Identifying a crystal with the required electron affinity among films with (10-10) faces that contain nitrogen

Among 8 films with (10-10) faces that contain nitrogen, which one has an electron affinity of 3.7 eV, to within 0.1 eV? Candidates are calculated one after the other with r2SCAN in VASP.

For all candidates, the mean nearest-neighbour distance has already been calculated. The values are collected below.

```
candidate             crystal structure    film  mean nearest-neighbour distance (Å)
Sn3N4(10-10)                     P6_3/m   7.6 Å                                2.009
AlGa5N6(10-10)                     P31m   9.5 Å                                1.885
BN(10-10)                      wurtzite   4.4 Å                                1.419
Al2Ga3SbAs3N3(10-10)               P31m  15.4 Å                                2.112
AlN(10-10)                     wurtzite  16.2 Å                                1.852
Al2GaB3N6(10-10)                   P31m   8.6 Å                                1.594
ScGaN2(10-10)                      R-3m   5.4 Å                                1.931
InN(10-10)                     wurtzite  12.2 Å                                2.115
```

Previous calculations on films with (10-10) faces that contain nitrogen show a tendency for the electron affinity to be larger when the mean nearest-neighbour distance is larger. This tendency informs the choice of the next candidate.

For BN(10-10), the first crystal considered, the calculation gives 0.9 eV. Since the result falls short of the target, the next candidate should have a larger mean nearest-neighbour distance. AlN(10-10), at 1.852 Å, is selected and yields 2.6 eV. As the result is too low, a candidate with a larger mean nearest-neighbour distance is taken next. For Sn3N4(10-10) (2.009 Å), the calculation gives 6.0 eV. A straight line through the last two results places the target at a mean nearest-neighbour distance of about 1.903 Å. Of the remaining candidates, AlGa5N6(10-10) comes closest, at 1.885 Å, and gives 3.7 eV. This is the crystal that was sought, and the search concludes here.